## Controlling the lattice parameter a of HfN (rock salt) through the share of Hf replaced by V

Calculations with r2SCAN+D3(BJ) in the unnamed plane-wave code were used to establish the share of Hf replaced by V at which HfN (rock salt) attained a lattice parameter a of 4.484 Å, with a tolerance of 0.010 Å. The grid of settings comprised 0, 25, 50, 75 and 100 % only.

Starting at 100 %, we obtained 4.083 Å.

The starting run was made at the end of the available range, and its value was too low. Only settings on one side were left, and 50 % was tried next. It gave 4.340 Å.

According to a linear estimate based on the last two runs, the target lay at about 22 %. The next run was therefore made at 25 %, giving 4.460 Å.

Proceeding further in the same direction, to 0 %, gave 4.512 Å.

Between 0 % and 25 %, two adjacent settings, the results enclosed the target of 4.484 Å, but neither came within the tolerance. The closer of the two was 25 %, which gave 4.460 Å. By linear interpolation, the target would be reached at about 13 %.